The Young's modulus of SrF2 (fluorite) as a function of share of Sr replaced by Ba

For SrF2 (fluorite), the share of Sr replaced by Ba is sought at which the Young's modulus equals 80.29 GPa within a tolerance of 2.00 GPa. The Young's modulus is calculated with PET-OMAD-S using UPET. Calculations are available only at 0, 25, 50, 75 and 100 %.

At 100 %, the starting point, the calculation gives 59.57 GPa. A value that is too low at the very edge of the range leaves only one direction open. Accordingly, 50 % is tried next, with a result of 70.62 GPa. A straight line through the two most recent results suggests the target near 6 %. The closest available setting is at 0 %, and there the value is 91.76 GPa. The last two results, joined by a straight line, point to about 27 %. The nearest available setting is used, at 25 %, and gives 80.31 GPa. This lies within the tolerance, and no further runs are required.